**Finding the biaxial strain in the (0001) plane at which SiC (P3m1) reaches a target strain normal to the plane**

The strain normal to the plane of SiC (P3m1) depends on the biaxial strain in the (0001) plane. Using PBEsol in ABINIT, we search for the setting that brings it to 0.182 %, within 0.030 %. Calculations can be carried out only at the following settings: -1.5, -0.75, +0.75 and +1.5 %.

The first run, at +0.75 %, gives −0.155 %.

It is known that a crystal that is stretched in a plane usually gets thinner across it. With the present value too low, the search therefore continues with −0.75 %, and the result is 0.161 %.

With this value the target of 0.182 % is met within the tolerance, and the search is finished.